Number of layers as a means of setting the ionisation energy of MoTe2 (P6_3/mmc)

This page records a search for the number of layers that brings the ionisation energy of MoTe2 (P6_3/mmc) to 5.11 eV (tolerance 0.01 eV), using rev-vdW-DF2 as implemented in Quantum ESPRESSO 7.5. Calculations are available only at 1, 2, 3 and 4 layers.

The first run, at 2 layers, gives 5.07 eV. This is below the target. Since a single run does not show which direction to take, a second run is made at 1 layer, giving 5.11 eV. As this lies within the tolerance around the target value, 5.11 eV, the search stops here after two runs.